**Which of the crystals that contain aluminium reaches a chosen minimum direct gap**

We look among 13 crystals that contain aluminium for one whose minimum direct gap equals 0.56 eV to within 0.10 eV. Each candidate in turn receives an AM05 calculation in VASP 6.6.1. Before these calculations, we relax the crystal structures with r2SCAN.

We know the mean atomic mass of all candidates in advance, as the table below shows.

```json
[
  {"candidate": "ScAlCdTe2S2", "structure": "C2", "mean atomic mass (u)": 72},
  {"candidate": "AlGa2As2P", "structure": "P3m1", "mean atomic mass (u)": 58},
  {"candidate": "SrHfAl2O6", "structure": "I-42m", "mean atomic mass (u)": 42},
  {"candidate": "LaLuAl2O6", "structure": "I-42m", "mean atomic mass (u)": 46},
  {"candidate": "BeAl2SiAs4", "structure": "I-42m", "mean atomic mass (u)": 49},
  {"candidate": "AlIn5P6", "structure": "Cm", "mean atomic mass (u)": 66},
  {"candidate": "Al5SbAs3P", "structure": "R3m", "mean atomic mass (u)": 51},
  {"candidate": "AlInO3", "structure": "R-3c", "mean atomic mass (u)": 38},
  {"candidate": "AlFe2BiO6", "structure": "R3", "mean atomic mass (u)": 44},
  {"candidate": "La2ScAlSe6", "structure": "Fm-3m", "mean atomic mass (u)": 82},
  {"candidate": "Rb2KAlF6", "structure": "Fm-3m", "mean atomic mass (u)": 35},
  {"candidate": "La2YAl3O9", "structure": "P-3m1", "mean atomic mass (u)": 39},
  {"candidate": "AlInBAs3", "structure": "Cm", "mean atomic mass (u)": 63}
]
```

The choice of the next candidate follows a trend seen in earlier results for crystals that contain aluminium: a higher mean atomic mass mostly comes with a smaller minimum direct gap.

We take SrHfAl2O6 first and obtain a minimum direct gap of 3.23 eV. This result is too high, so we turn to a crystal with a higher mean atomic mass: AlInBAs3, whose mean atomic mass is 63 u. It gives 0.51 eV. The result meets the target of 0.56 eV, so this crystal is the one sought.